Calculations with PBEsol in VASP 6.6.1 are used to track down the biaxial strain in the (001) plane at which the minimum direct gap of Y2SiGeO7 (Pm) comes to 4.14 eV, allowing a margin of 0.01 eV. All values refer to crystal structures that were relaxed beforehand with PBE. Because runs can only be performed at -2, -1, 0, +1 and +2 %, the question comes down to choosing among these settings.

The first run, at 0 %, gives 4.11 eV. This result is below the target, and one run alone cannot show which way the setting should move, so the next run is made at +1 %, giving 4.06 eV. A linear estimate from the last two runs points to roughly -0.6 %, so the next run uses the nearest available setting, -1 %, and yields 4.14 eV. This is within the tolerance of the target value, so no further runs are needed.

The table below lists every run described above, in the order in which it was carried out.

| strain (%) | minimum direct gap (eV) |
|---|---|
| 0 | 4.11 |
| 1 | 4.06 |
| -1 | 4.14 |